The task is to find which of 9 films with (110) faces has an electron affinity of 2.709 eV, within 0.090 eV. The electron affinity is calculated for one candidate at a time, with PBE in GPAW 26.7.0. Earlier calculations supply the band gap. The table gives it for every candidate.

| candidate | crystal structure | film | band gap (eV) |
|---|---|---|---|
| Li3As(110) | Fm-3m | 19.5 Å | 1.2 |
| GeSiC2(110) | I-42d | 11.1 Å, H-capped | 2.0 |
| CdO(110) | zinc blende | 3.6 Å | 1.1 |
| CdSiAs2(110) | I-42d | 4.2 Å | 1.0 |
| PtSnSe4(110) | Imma | 8.2 Å | 0.3 |
| Zn2CdO3(110) | – | 10 Å, Cd at the surface | 0.4 |
| LiI(110) | rock salt | 6.4 Å | 3.2 |
| SnPb3Te3Se(110) | P4/mmm | 6.4 Å | 0.9 |
| InAs(110) | zinc blende | 6.5 Å | 0.5 |

Among films with (110) faces, a larger band gap mostly goes with a smaller electron affinity. Earlier results show this. The choice of candidate follows from it. The opening candidate is Zn2CdO3(110), with a result of 4.928 eV. That is too high. The next candidate has a larger band gap. It is GeSiC2(110), with a band gap of 2.0 eV. It gives 2.755 eV. That is the crystal looked for. No further candidates are needed.